**Adjustment of pressure to reach the required minimum direct gap of CaTe (rock salt)**

The task is to determine the pressure that brings the minimum direct gap of CaTe (rock salt) to 2.32 eV within 0.01 eV. All runs use PBEsol in GPAW 26.7.0. The set of permitted settings is 0, 2, 4, 6 and 8 GPa. Runs outside this set are not possible.

Starting at 0 GPa, the calculation gives 2.52 eV. The extreme setting used first gave a value above the target, so the search continues on one side only, with 2 GPa. The result is 2.44 eV. Correct direction, insufficient step. Next: 4 GPa. Result: 2.36 eV.

The step was too small. Going further, to 8 GPa, gives 2.22 eV. By a linear estimate, the target lies at about 5.1 GPa. Running at the nearest available setting, 6 GPa, gives 2.29 eV. The results for the adjacent settings 4 GPa and 6 GPa enclose 2.32 eV, yet each lies outside the tolerance. The closest result belongs to 6 GPa and amounts to 2.29 eV. Joining the two results by a straight line gives an estimate of about 5.1 GPa for the target.